At what pressure does the lattice parameter a of SrPbBr4 (P4/nmm) come to 5.57 Å, within 0.02 Å? I answered this with r2SCAN+D3(BJ) calculations in VASP. Only a fixed set of settings was available for the calculations, namely 0, 2, 4 and 8 GPa, so the answer has to be one of these.

The search began with a run at 0 GPa, giving 5.70 Å. It is known that pressure usually shortens the lattice parameters. As the result up to this point was too high, this pointed towards 4 GPa, which gave 5.46 Å. A linear estimate from the last two runs puts the target at roughly 2.2 GPa, so the next run was at 2 GPa, the closest setting available. It gives 5.56 Å. This is within the tolerance, so the search ended here.